Finding the biaxial strain in the (001) plane at which Sr2VO4 (I4/mmm) reaches a target in-plane stress

Target: an in-plane stress of 3.921 GPa for Sr2VO4 (I4/mmm), within 0.400 GPa. Setting to vary: biaxial strain in the (001) plane. Each value is calculated with PBEsol in VASP 6.6.1. The setting is limited to a fixed set. It can take -1.5, -0.75, +0.75 and +1.5 %, and nothing in between.

At −0.75 %, the first run gives −2.284 GPa. So far the value is too low. Physics helps here: more stretching needs more tensile stress. The next run therefore uses +1.5 % and gives 3.644 GPa. The result lies within the tolerance, so the search is over.